Which of 10 crystals that contain gallium reaches a formation energy of −1.696 eV/atom, to within 0.040 eV/atom? Candidates are calculated in turn with AM05 in SIESTA.

For each candidate, the mean nearest-neighbour distance is known from earlier calculations and appears in the following table.

```json
[
  {"candidate": "Ga4As3P", "structure": "Pmm2", "mean nearest-neighbour distance (Å)": 2.4207},
  {"candidate": "MgGa3Pt", "structure": "I4mm", "mean nearest-neighbour distance (Å)": 2.5939},
  {"candidate": "AlGaIn2Sb4", "structure": "P-42m", "mean nearest-neighbour distance (Å)": 2.7275},
  {"candidate": "AlGa2As3", "structure": "Cm", "mean nearest-neighbour distance (Å)": 2.4704},
  {"candidate": "Ga2AsP", "structure": "Cm", "mean nearest-neighbour distance (Å)": 2.3981},
  {"candidate": "GaInAg9Bi", "structure": "P3m1", "mean nearest-neighbour distance (Å)": 2.8802},
  {"candidate": "YGaN2", "structure": "P3m1", "mean nearest-neighbour distance (Å)": 2.0512},
  {"candidate": "GaInO3", "structure": "R3c", "mean nearest-neighbour distance (Å)": 1.9920},
  {"candidate": "Ga5AsP4", "structure": "Cm", "mean nearest-neighbour distance (Å)": 2.3782},
  {"candidate": "Ga3In5P8", "structure": "C2", "mean nearest-neighbour distance (Å)": 2.4493}
]
```

Among crystals that contain gallium, a larger mean nearest-neighbour distance mostly goes with a higher formation energy, according to earlier results. The search uses this trend to pick the next candidate.

Calculation starts with MgGa3Pt, whose formation energy comes out at −0.388 eV/atom. With the result above the target, the search moves to a smaller mean nearest-neighbour distance and takes GaInO3 (1.9920 Å), which gives −1.697 eV/atom. This crystal meets the target of −1.696 eV/atom, so the search ends after two runs.